## Finding a target band gap among crystals that contain gallium

Search among 14 crystals that contain gallium for a band gap of 1.43 eV, tolerance 0.10 eV. Each candidate run separately with PBE+D3(BJ) in VASP. Note on geometry. Relaxed earlier with PBEsol, a different method.

Known mean atomic mass for each candidate:

<table>
<tr><th>candidate</th><th>mean atomic mass (u)</th></tr>
<tr><td>LiGa2CuS4 (I-42m)</td><td>42.27</td></tr>
<tr><td>AlGaIn2N4 (Cm)</td><td>47.80</td></tr>
<tr><td>AlGaO3 (Cm)</td><td>28.94</td></tr>
<tr><td>GaIn3SbP3 (Pmm2)</td><td>78.61</td></tr>
<tr><td>GaP (wurtzite)</td><td>50.35</td></tr>
<tr><td>AlGa4As4N (I-4m2)</td><td>61.96</td></tr>
<tr><td>Al3GaInAs5 (Imm2)</td><td>64.01</td></tr>
<tr><td>Al2GaIn3Sb6 (P3m1)</td><td>99.89</td></tr>
<tr><td>LaGaO3 (R-3c)</td><td>51.33</td></tr>
<tr><td>SrGaCu2 (R-3m)</td><td>71.11</td></tr>
<tr><td>Li3AlGa2S6 (C2/m)</td><td>31.63</td></tr>
<tr><td>Li2Ga4CuAgS8 (Amm2)</td><td>45.04</td></tr>
<tr><td>GaInCu2Se4 (I-4)</td><td>78.44</td></tr>
<tr><td>GaIn2BAs4 (I-4)</td><td>76.23</td></tr>
</table>

Among crystals that contain gallium, earlier results link a higher mean atomic mass to a smaller band gap in most cases. The choice follows this.

1. First candidate: Li2Ga4CuAgS8. Band gap: 1.23 eV.
2. Too low a result points to a lower mean atomic mass, and LiGa2CuS4, at 42.27 u, is calculated next, yielding 1.19 eV.
3. LiGa2CuS4 does not follow the rule. Other factors besides mean atomic mass matter. Going on. Under target, so lower mean atomic mass next. Candidate Li3AlGa2S6, mean atomic mass 31.63 u. Result: 1.51 eV.

That matches the target of 1.43 eV. This is the crystal we looked for.